This section describes a search for the strain along [001] under uniaxial stress that brings the density of VRh3 (Cu3Au type) to 11.200 g/cm³, within 0.006 g/cm³. All runs use PBEsol in VASP. Calculations are available only at the following settings: 0, +0.8, +1.6 and +2.4 %.

A first calculation is carried out at +2.4 %. It gives 11.163 g/cm³. With the value too low, the relation that stretching a crystal usually lowers its density determines the side on which to continue. The run at +0.8 % returns 11.239 g/cm³. On a linear estimate from the last two runs, the target lies near +1.62 %. The closest setting available is +1.6 %, and the result there is 11.201 g/cm³. This is sufficiently close to 11.200 g/cm³, and the search concludes at this point.